Question: which of 9 crystals that contain lead has a minimum direct gap of 2.609 eV, within 0.050 eV? Method: vdW-DF in SIESTA, one candidate per run. PBEsol was used for the preceding structure relaxation.

Known values of mean atomic mass for the candidates:

| candidate | mean atomic mass (u) |
|---|---|
| LaNbPb2O6 (Amm2) | 74.2 |
| YVPb2O6 (Amm2) | 65.0 |
| Pb5Te2Se3 (C2/m) | 152.8 |
| Ba2ZrPbO6 (P4/mmm) | 66.9 |
| YNbPb2O6 (Amm2) | 69.2 |
| ZrHf2Pb3O9 (P4/mmm) | 80.9 |
| NbPb2BiO6 (Amm2) | 81.2 |
| HfTiPb2O6 (Fm-3m) | 73.7 |
| ScNbPb2O6 (Amm2) | 64.8 |

The choice is guided by earlier results for crystals that contain lead. In these, a higher mean atomic mass mostly comes with a smaller minimum direct gap.

The first candidate is YNbPb2O6. Its minimum direct gap comes out at 3.244 eV. This is too high. A crystal with a higher mean atomic mass is next: NbPb2BiO6, with 81.2 u. It gives 1.880 eV. By a straight line through the last two results, the target lies at a mean atomic mass of about 74.8 u. Among those not yet calculated, LaNbPb2O6 is closest, with 74.2 u. Its result is 2.917 eV. The result is above the target. The next candidate should have a higher mean atomic mass. ZrHf2Pb3O9, at 80.9 u, gives 2.629 eV. This crystal is the one sought. The search ends.